Tuning the transverse speed of sound of NaI (rock salt) by share of I replaced by H

For NaI (rock salt), the question is which share of I replaced by H gives a transverse speed of sound of 1.758 km/s within 0.070 km/s. Each run is a PBEsol calculation in VASP 6.6.1. The answer is limited to the computed settings, which are 0, 25, 50, 75 and 100 %.

At 50 %, the starting point, the result is 1.967 km/s. Above target, direction unknown: a run at 0 % gives 1.553 km/s. By linear estimate from the last two runs, the target lies near 25 %. The run at 25 %, the closest setting available, gives 1.723 km/s. The result meets the target of 1.758 km/s within the tolerance. The search is complete.